# Dependence of the mean nearest-neighbour distance of RbLiF2 (C2/c) on strain along [100] under uniaxial stress

The question is at which strain along [100] under uniaxial stress the mean nearest-neighbour distance of RbLiF2 (C2/c) comes to 2.0732 Å to within 0.0004 Å. It is answered by calculations with PBEsol in Quantum ESPRESSO. Calculations can be carried out at the following settings only: -1, 0, +1 and +2 %.

First setting: -1 %. Result: 2.0661 Å.

The current result is too low. It is known that stretching a crystal usually moves its atoms apart, so the search moves to +1 %, where the value is 2.0742 Å.

Bracket: -1 % to +1 %. Next run at 0 %, within the bracket: 2.0732 Å.

This is within the tolerance, and the search ends.